Selecting by Debye temperature among crystals of space group R-3m that contain sulfur

In this section I look among 8 crystals of space group R-3m that contain sulfur for one whose Debye temperature is 345.55 K, to within 5.00 K. Each candidate was calculated in turn with r2SCAN, using the unnamed plane-wave code.

The table below gives the volume per atom for each candidate, as obtained in earlier calculations.

| candidate | volume per atom (Å³) |
|---|---|
| CsCrS2 | 23.1 |
| Ti2Ni3S2 | 13.4 |
| Hf2Ni3S2 | 14.6 |
| Sn2SeS3 | 24.6 |
| Ge2SeS3 | 20.5 |
| KCrS2 | 20.4 |
| Ir3Sn2S2 | 18.1 |
| ZrSn3S8 | 23.8 |

Earlier results for crystals of space group R-3m that contain sulfur show that those with a larger volume per atom mostly have a lower Debye temperature. I use this to guide the choice of the next candidate.

The first candidate is KCrS2, with a Debye temperature of 425.98 K.

Too high. The next choice is therefore Sn2SeS3, with a larger volume per atom of 24.6 Å³. Its result is 278.71 K.

The straight line through the previous two points meets the target at a volume per atom near 22.7 Å³. I chose CsCrS2, at 23.1 Å³, as the nearest remaining candidate and found 330.43 K.

As the value is too low, I went on to Ge2SeS3, whose volume per atom of 20.5 Å³ is smaller. The calculation gives 341.45 K.

This is the crystal I was looking for, so the search ends here, after four runs.